The target is an elastic constant C33 of 60.0 GPa, within 10.0 GPa. There are 12 crystals of space group P6_3/mmc to choose from. Candidates are calculated one by one, using PBEsol in VASP 6.6.1.

Earlier calculations give the mean nearest-neighbour distance of each candidate. The table lists them.

```
candidate  mean nearest-neighbour distance (Å)
SrAl2P2                                   2.56
Na2Pt                                     2.88
Ni2Sn                                     2.50
WMoN2                                     2.16
YAgO2                                     2.09
LiGaC                                     2.19
KAuTe                                     3.01
Li2CuAs                                   2.49
LaN                                       2.46
Hf2AlN                                    2.40
YInCd2O5                                  2.17
InAuO2                                    2.07
```

Among crystals of space group P6_3/mmc, a larger mean nearest-neighbour distance mostly goes with a lower elastic constant C33. Earlier results show this. We use it to pick the next candidate.

The first candidate is Li2CuAs. Its elastic constant C33 comes out at 87.8 GPa. This lies above the target. A larger mean nearest-neighbour distance should help. Ni2Sn is taken next, with a mean nearest-neighbour distance of 2.50 Å. The result is 310.9 GPa. The result for Ni2Sn moved away from the target. This goes against the rule of thumb. So the mean nearest-neighbour distance is not all that counts. The search goes on. With the value above the target, we moved to Na2Pt, whose mean nearest-neighbour distance of 2.88 Å is larger, and found 57.8 GPa. This crystal meets the target of 60.0 GPa. The search is complete.